## Determination of the biaxial strain in the (0001) plane at which Ti2SiGe (P-6m2) attains a prescribed volume per atom

The question addressed here is which biaxial strain in the (0001) plane yields a volume per atom of 16.35 Å³ for Ti2SiGe (P-6m2), within 0.02 Å³. It is answered by LDA calculations in Quantum ESPRESSO 7.5. The set of settings for which runs are possible is limited to -2.4, -1.6, -0.8 and 0 %.

Starting at 0 %, the calculation yields 16.46 Å³. It is known that stretching a crystal usually gives it more volume. With the value so far too high, -1.6 % was therefore calculated next, giving 16.24 Å³.

A straight line through the last two results reaches the target at about -0.80 %. The nearest available setting, -0.8 %, gives 16.34 Å³. Since the deviation from 16.35 Å³ is within the tolerance, this setting was accepted and the search was terminated after three runs.